**Finding the biaxial strain in the (0001) plane that gives AlBAsN (P-6m2) a set mean nearest-neighbour distance**

Which biaxial strain in the (0001) plane gives AlBAsN (P-6m2) a mean nearest-neighbour distance of 1.887 Å, within 0.001 Å? Each run is a PBE+D3(BJ) calculation in Quantum ESPRESSO. The available settings are -0.5, 0, +0.5 and +1 %, and no runs can be made at other values.

Run 1 at -0.5 % yields 1.868 Å. The value so far is too low. Since stretching a crystal usually moves its atoms apart, the next setting is 0 %, which gives 1.878 Å. On a straight line through the last two runs, the target falls at about +0.45 %. The run at +0.5 %, closest to that, gives 1.887 Å. +0.5 % gives 1.887 Å, within tolerance. Search done after three runs.

The table gives every run in the order it was carried out.

| strain (%) | mean nearest-neighbour distance (Å) |
|---|---|
| -0.5 | 1.868 |
| 0 | 1.878 |
| 0.5 | 1.887 |